A beginner's guide to choosing among crystals of space group P3m1 that contain carbon by density of states near the Fermi level

Using LDA in GPAW 26.7.0 with local orbitals, we calculate the density of states near the Fermi level of one candidate at a time, looking among 8 crystals of space group P3m1 that contain carbon for one that gives 0.22 states/eV per atom within 0.01 states/eV per atom. Before these calculations, the crystal structures had been relaxed with a different method, rev-vdW-DF2. For every candidate, the mean atomic mass is already known. The table lists it.

| candidate | mean atomic mass (u) |
|---|---|
| Si2Ge2SnC | 55.4 |
| Si3Ge2PbC2 | 57.6 |
| Ta2Ge2SnC | 106.3 |
| GePb4C3 | 117.2 |
| Ti2Ge2SnC | 62.0 |
| Si4GeC3 | 27.6 |
| Si3Ge2Sn2C3 | 50.3 |
| Ge2SnPb2C | 115.1 |

Among crystals of space group P3m1 that contain carbon, earlier results show that the density of states near the Fermi level is mostly higher when the mean atomic mass is higher. This guides our choice of candidate.

To begin, we take GePb4C3, which gives 0.28 states/eV per atom.

To bring the value down toward the target, we try Ta2Ge2SnC, with a lower mean atomic mass of 106.3 u. The result is 0.53 states/eV per atom.

With Ta2Ge2SnC, the search moved away from the target despite the rule of thumb. The mean atomic mass does not decide everything, and we continue. To bring the value down toward the target, we try Si4GeC3, with a lower mean atomic mass of 27.6 u. The result is 0.22 states/eV per atom.

This lies within the tolerance, so the search ends with this crystal.